The aim was to identify, among 11 crystals of space group R3m that contain copper, a crystal whose minimum optical phonon frequency is 75.9 cm⁻¹ to within 2.0 cm⁻¹, with each candidate calculated in turn by PET-OMat-S in UPET.

Table entries below give the bulk modulus of each candidate as known from earlier calculations.

```
candidate   bulk modulus (GPa)
Al2Co2Cu3                133.1
Ga2Cu2Pt                 116.3
CuHgTeS                   50.0
CoNi2Cu2                 178.3
Al2NiCu4                 126.8
Mn2CoCuSb2                93.6
CoCuAg2                  116.5
InCu2BiSb2                54.2
TiNi2Cu                  149.9
Li4CuAgAs2                58.6
InCuSe2                   49.6
```

The choice among the candidates is guided by earlier results for crystals of space group R3m that contain copper, in which a higher bulk modulus mostly came with a higher minimum optical phonon frequency.

A first calculation for Al2NiCu4 gives 55.7 cm⁻¹. With the result below the target, we turned to CoNi2Cu2, whose bulk modulus of 178.3 GPa is higher, and found 74.7 cm⁻¹. With this result, the search has found the crystal it was looking for, after two runs.